This search varies the biaxial strain in its plane for SnTeSe (single layer). The target film height is 3.291 Å, within 0.008 Å. Each run is a calculation with PBEsol in GPAW. The choice of setting is limited to 0, +1.2, +2.4 and +3.6 %.

First run at 0 %. Result: 3.388 Å. Run 1 was at an end of the available range. The value was too high. The search continues on the one remaining side. Setting +2.4 % gives 3.317 Å. Drawing a straight line through the last two results points to about +3.3 %. The next run is at +3.6 %, the nearest possible. It gives 3.276 Å. The target 3.291 Å falls between two neighbouring settings, +2.4 % and +3.6 %. Neither result is within the tolerance. The search stops here. The nearest result comes from +3.6 % and is 3.276 Å. Interpolating linearly, the target would be reached at about +3.2 %.

All runs described above are given below, in order.

```
strain (%)  height (Å)
0                3.388
2.4              3.317
3.6              3.276
```